## Finding a crystal with the wanted ionisation energy among films with (010) faces

This search covers 11 films with (010) faces. The goal is an ionisation energy of 5.7 eV within 0.1 eV, and we calculate candidates one at a time using LDA in VASP. All calculations start from structures relaxed with r2SCAN. Earlier calculations give the band gap of each candidate, listed below.

| candidate | crystal structure | film | band gap (eV) |
|---|---|---|---|
| In3AsP2(010) | Imm2 | 6.3 Å | 0.4 |
| CaH2(010) | Pnma | 3.5 Å | 3.3 |
| HgP4(010) | P2_1/c | 15.6 Å | 0.4 |
| InAgS2(010) | Pna2_1 | 4.1 Å | 1.9 |
| Ge2BiSbTe5(010) | Cm | 12.1 Å | 0.6 |
| Ge2Sb2Te5(010) | Cm | 12.0 Å | 0.5 |
| Y2Si2O7(010) | P2_1/c | 5.4 Å | 3.6 |
| Cd3Te2Se(010) | Imm2 | 20.2 Å | 0.7 |
| GeSnN2(010) | Ima2 | 11.5 Å | 0.6 |
| Si2Ge(010) | Imm2 | 11.7 Å, H-capped | 0.9 |
| RbK2Cl3(010) | Immm | 9.5 Å | 4.7 |

For films with (010) faces, earlier calculations suggest that the band gap and the ionisation energy tend to rise together: a larger band gap mostly means a higher ionisation energy. That guides which candidate to try. The first candidate is GeSnN2(010), and its ionisation energy comes out as 4.7 eV. Too low a value calls for a larger band gap. The candidate CaH2(010), with 3.3 eV, is calculated next and gives 5.6 eV. With that, the crystal we were after is found, after two runs.